## Choosing the strain along [110] under uniaxial stress for a desired uniaxial stress in Si (diamond)

At which strain along [110] under uniaxial stress does the uniaxial stress of Si (diamond) come to -2.30 GPa, within 0.40 GPa? This is determined here with MS1 calculations carried out in VASP 6.6.1. The calculations are possible at the settings -2.4, -1.2, +1.2 and +2.4 % and at no others.

As a starting point, a run at +2.4 % yields 4.19 GPa.
More stretching needs more tensile stress, as is known from physics. With the current value too high, this fixes the side on which the next setting lies, and +1.2 % was therefore run. Its result was 2.15 GPa.
The last two runs define a straight line that crosses the target at about -1.4 %. Of the available settings, -1.2 % is closest, and it yields -2.24 GPa.
This is within the tolerance, and the search ends here after three runs.

The following table gathers the runs described above and gives them in the order in which they were done.

```
strain (%)  uniaxial stress (GPa)
2.4                          4.19
1.2                          2.15
-1.2                        -2.24
```